**Biaxial strain in the (111) plane as a route to a target minimum direct gap in ZnSe (zinc blende)**

The biaxial strain in the (111) plane is varied until the minimum direct gap of ZnSe (zinc blende) comes to 1.119 eV, within 0.020 eV. The runs use PBE+D3(BJ) in GPAW 26.7.0. Runs can only be done at 0, +1, +2 and +3 %.

The first setting is 0 %, and it gives 1.336 eV.

An end setting was tried first, and the value it gave lies above the target. The remaining candidates are therefore all on one side. +2 % is next and yields 1.105 eV.

This is within the tolerance, and the search ends after two runs.

By interpolation, the setting for exactly 1.119 eV is about +1.88 %.